Finding the pressure that gives GaP (R-3m) a chosen lattice parameter a

My aim was to find the pressure for which the lattice parameter a of GaP (R-3m) comes to 3.7357 Å with an accuracy of 0.0070 Å. I did this with LDA in Quantum ESPRESSO 7.5. Only 0, 4, 8 and 12 GPa could be used as settings in my runs.

My first run, at 0 GPa, gave 3.7952 Å. The value so far was too high. Since pressure usually shortens the lattice parameters, I moved to 8 GPa, which gave 3.6910 Å. I drew a straight line through my last two results, which crosses the target near 4.6 GPa. The nearest setting available was 4 GPa, giving 3.7380 Å. That is close enough to the target of 3.7357 Å, and the search ended after three runs.

For reference, the table gives each of these runs in the sequence I ran them.

```
pressure (GPa)   a (Å)
0               3.7952
8               3.6910
4               3.7380
```